Matching the density to a target across crystals of space group P-6 that contain nitrogen

Among 10 crystals of space group P-6 that contain nitrogen, which reaches a density of 4.335 g/cm³ to within 0.200 g/cm³? VASP 6.6.1 calculations with PBEsol, one candidate at a time, will tell.

The mean atomic mass of each candidate, known beforehand, is listed below.

| candidate | mean atomic mass (u) |
|---|---|
| Zr3Sn3P5N3 | 59.0 |
| Hf3Si3N8 | 52.3 |
| ZrCrN2 | 42.8 |
| Ta2WN3 | 98.0 |
| Zr3Si3N8 | 33.6 |
| TaVCN | 64.5 |
| NbV2N3 | 39.5 |
| Hf3Ge3N8 | 61.8 |
| ZrTaVN3 | 60.9 |
| Si3Ge3N8 | 29.6 |

The mean atomic mass serves as a guide here, since earlier results for crystals of space group P-6 that contain nitrogen show that a higher mean atomic mass mostly comes with a higher density.

Hf3Si3N8 comes first and gives 6.491 g/cm³. The value exceeds the target, so the next candidate has a lower mean atomic mass. NbV2N3, at 39.5 u, gives 6.628 g/cm³. Against the rule of thumb, the value for NbV2N3 is further from the target. The mean atomic mass is clearly not the whole story. Since that is too high, Si3Ge3N8, with a lower mean atomic mass of 29.6 u, is next. Result: 4.323 g/cm³. It meets the target 4.335 g/cm³, and the search ends with this crystal.